### Locating a target lattice parameter c for Al3SbAs2 (Imm2) by scanning the share of Al replaced by Ga

At which share of Al replaced by Ga does Al3SbAs2 (Imm2) attain a lattice parameter c of 5.923 Å, within 0.001 Å? PBE calculations in CP2K address this. Runs are available at 0, 16.7, 50, 83.3 and 100 % and at no intermediate values.

We start at 16.7 % and obtain 5.905 Å. Below target after one run, the search continues at 0 %, with a result of 5.904 Å.

The last step went the wrong way, so 50 %, on the other side, is next. It gives 5.913 Å. Still short of the target after a step in the right direction, the search continues at 83.3 %, yielding 5.923 Å. The result agrees with the target of 5.923 Å within the tolerance, and the search is complete.